It was to be found which of 14 crystals of space group Immm reaches a minimum direct gap of 2.419 eV, within 0.080 eV. For this, the candidates were calculated one at a time with PBE, using CP2K 2026.2.

Earlier calculations have already provided the mean nearest-neighbour distance of every candidate. These values are listed here:

```
candidate,mean nearest-neighbour distance (Å)
Mg3SeS2,2.636
NaLi2F3,2.060
Sc2InN3,2.245
Hf2SN2,2.226
TaNbAl2O8,1.960
Si2SnCO8,1.697
Sc4InN5,2.242
Hf2TiO6,2.130
Zr2HfTiO8,2.029
Lu2TaNbO8,2.018
Y2Al3N5,2.140
Pb3Se2S,3.047
Al2GaN3,2.043
Hf3SiO8,1.923
```

Among crystals of space group Immm, earlier results indicate that the minimum direct gap is mostly smaller where the mean nearest-neighbour distance is larger. This served as a guide in the search. For Lu2TaNbO8, the first candidate, the minimum direct gap came out as 2.259 eV. Too low a result was obtained, and the next candidate, TaNbAl2O8, was picked for its smaller mean nearest-neighbour distance of 1.960 Å. Its result is 1.584 eV. Against the rule of thumb, TaNbAl2O8 took the result further from the target. Evidently the mean nearest-neighbour distance is not the only thing that matters, and the search went on. To bring the result up, Si2SnCO8 was taken next, as its mean nearest-neighbour distance of 1.697 Å is smaller. It gave 2.400 eV. The tolerance is met, so this is the crystal that was being looked for.